Among 12 crystals of space group Cm, we look for one with a volume per atom of 27.630 Å³, within 0.800 Å³. We calculate candidates one by one with r2SCAN in VASP 6.6.1.

We already know the mean atomic mass of every candidate, as the table shows.

| candidate | mean atomic mass (u) |
|---|---|
| CaMgMo2N6 | 34 |
| Si2Ge5C3 | 46 |
| GaIn4BN6 | 52 |
| ZnBeTeS | 59 |
| Ga4Sb3As | 90 |
| Ga2InBi2As | 125 |
| Al2InAsP2 | 51 |
| Si2Ge7Sn3 | 77 |
| Mg2SiGeSn2O10 | 34 |
| ZnCd6Te6Se | 113 |
| B6P5N | 19 |
| SiC3 | 16 |

Earlier results on crystals of space group Cm point to a trend: where the mean atomic mass is higher, the volume per atom is mostly larger. This trend guides the choice.

1. The first candidate is Ga2InBi2As. It gives 30.606 Å³.
2. Since the value lies above the target, we move to a lower mean atomic mass and take Ga4Sb3As, at 90 u. It yields 27.263 Å³.

With 27.263 Å³, Ga4Sb3As lies within the tolerance, and we stop.